I wanted to find the strain along [010] under uniaxial stress at which FeCo (C2/m) had a mean nearest-neighbour distance of 2.441 Å, to within 0.001 Å, and ran SevenNet-0 calculations in SevenNet to find it. The set of settings open to calculation was 0, +1.5, +3 and +4.5 %, and nothing else.

At +1.5 %, the first result was 2.453 Å. The value was above the target, but a single run gave no direction, so I tried +4.5 % as well. That gave 2.441 Å. With that run inside the tolerance, the search was complete after two runs.